The task is to find the pressure that brings the mean nearest-neighbour distance of AlPt (P2_13) to 2.5966 Å, within 0.0010 Å. Each run is an r2SCAN calculation in the unnamed plane-wave code. Runs are available only at 0, 1.5, 3 and 6 GPa.

At 3 GPa, the first run yields 2.5916 Å. So far the value is too low. We know that pressure usually brings the atoms closer together. The search therefore moves to 0 GPa. The result is 2.6030 Å. Fitting a straight line to the last two runs gives about 1.7 GPa. So the next run is at 1.5 GPa. It gives 2.5972 Å. This meets the target within the tolerance. The search took three runs.